# Which pressure gives the target volume per atom for GeTe (R3m)

I searched for the pressure that gave GeTe (R3m) a volume per atom of 25.358 Å³ within 0.100 Å³, calculating each setting with PBEsol in VASP. The set of settings open to calculation was 0, 1.5, 3 and 4.5 GPa, and nothing else.

At 3 GPa, the first result was 24.734 Å³. The result so far was too low, and pressure lowers the volume per atom. That pointed to 0 GPa as the next setting, which gave 26.177 Å³. The last two runs, joined by a straight line, pointed to about 1.7 GPa. The closest setting I could use was 1.5 GPa, and it gave 25.382 Å³. Since that was close enough to 25.358 Å³, no further runs were needed.